Which pressure gives Sr2H2BrCl (P4mm) a minimum direct gap of 3.03 eV, within 0.05 eV? We answer this with PBE+D2 calculations in Quantum ESPRESSO. The calculations start from crystal structures that PBEsol has already relaxed. Runs are available at 0, 4, 8, 12 and 16 GPa and at no other setting, so the answer must be one of these.

A first calculation at 0 GPa gives 3.86 eV.
Our first choice is the setting at one end of the range, and the result is too high. Only one side is left to search. We continue with 4 GPa, which gives 3.55 eV.
The last two runs, joined by a straight line, put the target at about 10.7 GPa. We take 12 GPa as the nearest setting and find 3.03 eV.
That value lies close enough to the target, 3.03 eV, and we stop after three runs.